Task: find, among 12 crystals that contain oxygen, a crystal whose longitudinal speed of sound is 6.9 km/s (tolerance 0.2 km/s). Method: PBE, program: VASP 6.6.1, one candidate per run.

Known in advance for every candidate: the mean atomic mass.

| candidate | structure | mean atomic mass (u) |
|---|---|---|
| MgSiO3 | C2/m | 20.1 |
| Ba2SrTi3O9 | P3m1 | 43.3 |
| Si3SnO8 | C2 | 27.6 |
| Ba2SnO4 | Pbam | 65.3 |
| RbNaTa2O6 | P4/mmm | 56.6 |
| Cd2SnO4 | Imma | 58.2 |
| ZrGeO4 | P2_1/c | 38.0 |
| Ba2ZnHgO4 | P4/mmm | 75.6 |
| TiSnPb2O6 | Fm-3m | 67.7 |
| Mg4ZnO5 | Immm | 24.3 |
| Sc2TaNbO8 | P2 | 41.0 |
| Ba2LuNbO6 | Fm-3m | 63.9 |

Among crystals that contain oxygen, a higher mean atomic mass has mostly gone with a lower longitudinal speed of sound in earlier results. The search uses this as a guide.

For Cd2SnO4, the first candidate, the calculated longitudinal speed of sound is 5.0 km/s. The last result is too low, so the next candidate has a lower mean atomic mass: ZrGeO4, with 38.0 u. It gives 7.7 km/s. The linear estimate from the last two results is a mean atomic mass of about 44.0 u. The closest remaining candidate is Ba2SrTi3O9, at 43.3 u, which gives 5.4 km/s. A straight line through the last two results puts the target at a mean atomic mass of about 39.8 u. Of the remaining candidates, Sc2TaNbO8 comes nearest (41.0 u). It gives 6.8 km/s. The tolerance is met, and the search ends with this crystal.